### Which share of Cl replaced by Br brings NaCl (rock salt) to the wanted band gap

Here is how I looked for the share of Cl replaced by Br that brings the band gap of NaCl (rock salt) to 4.23 eV, within 0.05 eV. All runs used PBEsol in Quantum ESPRESSO. Only 0, 25, 50, 75 and 100 % are available as settings for these runs.

The run at 50 % came first, with 4.45 eV.

The value was above the target, so I added a run at 25 % to see the direction. That gave 4.71 eV.

From a linear estimate through the last two runs, the target should be at about 71 %. At 75 %, the nearest available setting, the result was 4.25 eV.

Since that falls inside the tolerance, no further runs were needed. In total it took three runs.